Calculations with PBEsol in GPAW are used to identify which of 10 films that contain indium reaches a band gap of 2.58 eV, within 0.07 eV. The candidates are treated one at a time.

Each candidate's mean nearest-neighbour distance is known from earlier work of this kind and is shown in the following table.

```
candidate         crystal structure                     film  mean nearest-neighbour distance (Å)
In2TeC(11-20)                   R3m                    3.9 Å                                2.284
In2BiTe3(10-10)               P-3m1                    7.7 Å                                2.993
Ga3In2SbAs4(010)                 Cm                    4.2 Å                                2.476
Ga4In2Au3(10-10)              P-3m1                    7.7 Å                                2.620
AlInO3(100)                    C2/m                   12.6 Å                                1.854
In2Te5(100)                    I4/m                   12.0 Å                                2.799
InTlS2(11-20)                  R-3m                    3.8 Å                                2.619
AlInP2(010)                      Cm                    6.0 Å                                2.393
CsInTe3(010)                 P2_1/c                   13.3 Å                                2.988
Al5In2Cu7(110)                    –  14 Å, In at the surface                                2.555
```

Among films that contain indium, previous calculations indicate that a larger mean nearest-neighbour distance usually goes with a smaller band gap. This trend informs which candidate to examine next.

The first candidate is In2Te5(100), whose band gap comes out as 0.97 eV. With the value below the target, AlInP2(010) is chosen for its smaller mean nearest-neighbour distance of 2.393 Å. Its result is 1.21 eV. The result falls short of the target, and the search turns to a smaller mean nearest-neighbour distance. The choice is AlInO3(100), at 1.854 Å, which yields 2.53 eV. This crystal fulfils the requirement, and no further candidates need to be examined.